**Controlling the mean nearest-neighbour distance of HfCu2P2 (P-3m1) with the biaxial strain in the (0001) plane: a worked exercise**

Our target is a mean nearest-neighbour distance of 2.3326 Å for HfCu2P2 (P-3m1), with a tolerance of 0.0009 Å. The quantity to vary is the biaxial strain in the (0001) plane. Calculations are done with PET-OMAD-S in UPET 0.3.1. The allowed settings are -1.5, -1, -0.5 and 0 %, and no others.

Step 1: run at 0 %. The value is 2.3508 Å.
The value so far is too high. We know that stretching a crystal usually moves its atoms apart. This tells us which side to search. The next setting is −1 %, and it gives 2.3383 Å.
The linear estimate is −1.46 %. Of the available settings, −1.5 % is nearest. It yields 2.3325 Å.
The tolerance is met. The search took three runs.